At which share of Br replaced by Cl does Cs4NbBiBr12 (R-3m) reach a lattice parameter a of 7.773 Å, within 0.020 Å? This is determined by calculations with PBE in the unnamed plane-wave code. The permitted settings are 0, 25, 66.7, 75 and 100 %. No other values can be requested.

Starting value: 7.990 Å at 25 %. This is too high. A single run does not show which direction lowers the value, so a second run is made at 75 %. It gives 7.841 Å. The last two runs, joined by a straight line, give an estimate of 97.8 %. At 100 %, the nearest setting available, the result is 7.766 Å. That lies within the tolerance, so no further runs are made.